To find the pressure at which CuPt (R-3m) has a basal-plane product of resistivity and mean free path of 6.44 ×10⁻¹⁶ Ω m² (within 0.01 ×10⁻¹⁶ Ω m²), I ran a series of PBEsol calculations with VASP. The calculations can only be done at 0, 3, 6, 9 and 12 GPa, not at values in between.

At 3 GPa, the first result is 6.48 ×10⁻¹⁶ Ω m². That is too high, and since a single run does not show which way to go, a second run was made at 6 GPa, giving 6.44 ×10⁻¹⁶ Ω m². The run at 6 GPa gives 6.44 ×10⁻¹⁶ Ω m², which satisfies the target, and the search ends after two runs.